# Screening crystals that contain gallium by effective hole mass

The aim is to identify, among 9 crystals that contain gallium, a crystal with an effective hole mass of 0.61 mₑ within 0.02 mₑ, calculating the effective hole mass of one candidate after another with TPSS in VASP.

The following table gives, for each candidate, the minimum direct gap obtained in earlier calculations.

```
candidate   structure  minimum direct gap (eV)
AlGaSbP          Pmm2                      0.5
AlGa2N3          P3m1                      2.2
AlGaO3            R3m                      2.7
AlGa2As2P       I-4m2                      1.4
AlGaIn2N4          Pm                      0.5
Al2Ga3InP6       P3m1                      1.1
AlGa2SbAs2      I-4m2                      0.4
Ga3InP4          P3m1                      0.9
GaBPN            P3m1                      0.5
```

The choice is guided by earlier results for crystals that contain gallium, in which the minimum direct gap and the effective hole mass mostly rise together.

First to be calculated is Al2Ga3InP6, which comes out at 0.36 mₑ. The value is too low, which points to a larger minimum direct gap. The next choice, AlGa2N3 at 2.2 eV, yields 0.44 mₑ. As the result is too low, the search moves to a larger minimum direct gap and takes AlGaO3 (2.7 eV), which comes out at 0.76 mₑ. After three runs, the closest result remains that of AlGaO3, at 0.76 mₑ. The search rule and the values obtained so far indicate that the wanted crystal has a minimum direct gap between 2.2 eV and 2.7 eV, and as no untried candidate lies in that range, the search ends without a match.